Tuning KCr2FeO8 (C2/m) to a target band gap by way of the biaxial strain in the (001) plane

For KCr2FeO8 (C2/m), the biaxial strain in the (001) plane is varied until the band gap is 0.75 eV within 0.01 eV. Each run is a PBE calculation in CP2K. We can run at -2, -1, 0, +1 and +2 %, nothing in between.

A first calculation at 0 % yields 0.64 eV. This falls short, and the right direction is not yet known. A second run at -2 % gives 0.56 eV. Drawing a straight line through the last two results puts the target near +2.8 %. Next run at +2 %, the nearest available, gives 0.75 eV. Close enough to 0.75 eV, and the search stops here.